The question is which of 8 crystals that contain zinc has a volume per atom of 14.29 Å³, within 0.50 Å³. The volume per atom is calculated with vdW-DF-cx in SIESTA, one candidate at a time.

The table gives the known mean atomic mass of each candidate.

```
candidate   structure  mean atomic mass (u)
ZnCd3O4          Pmm2                 58.33
Zn2GaCuTe4      I-42m                 96.80
ZnNi             R-3m                 62.04
ZnCuO2           P3m1                 40.23
Zn2SeS            R3m                 60.45
ZnHg2SeS2        Imm2                101.61
ZnSnO3           Amm2                 46.42
ZnAu2SnS4         I-4                 88.28
```

Since earlier results for crystals that contain zinc mostly pair a higher mean atomic mass with a larger volume per atom, the search is steered accordingly.

First, ZnAu2SnS4 is calculated, giving 22.64 Å³.

Too high. Moving to a lower mean atomic mass, the next candidate is ZnCd3O4 (58.33 u), which gives 14.56 Å³.

This is the crystal in question, and no further candidates need be examined.